### Screening crystals of space group Immm that contain nitrogen for a target lattice parameter a

The task is to find, among 8 crystals of space group Immm that contain nitrogen, a crystal whose lattice parameter a is 3.1655 Å to within 0.0090 Å. Each candidate is calculated in turn with optB88-vdW, using CP2K 2026.2.

Below you find the mean atomic mass of each candidate, taken as known before the search starts.

\begin{tabular}{lr}
\hline
candidate & mean atomic mass (u) \\
\hline
YSc2N3 & 36.8 \\
Sc2AlN3 & 26.5 \\
YAl2N3 & 30.8 \\
Y2AlN3 & 41.1 \\
Lu2YN3 & 80.1 \\
HfTi4N5 & 44.0 \\
TaNb2N3 & 68.1 \\
AlGa2N3 & 34.7 \\
\hline
\end{tabular}

Earlier results for crystals of space group Immm that contain nitrogen show that those with a higher mean atomic mass mostly have a larger lattice parameter a, and we use this to guide the choice of candidates.

Our first choice is Lu2YN3. Its lattice parameter a is 3.3916 Å. Since we are above the target, the next candidate should have a lower mean atomic mass. We choose HfTi4N5, whose mean atomic mass is 44.0 u, and get 3.0559 Å. That falls short of the target, so we move to TaNb2N3, which has a higher mean atomic mass of 68.1 u. The calculation gives 3.1156 Å. No untried candidate has a mean atomic mass between 68.1 u and 80.1 u, which is the range that the results so far and the guiding rule point to for the crystal we are after. The search for a crystal meeting the target of 3.1655 Å therefore finishes after three runs without a match, and the best result remains that of TaNb2N3, at 3.1156 Å.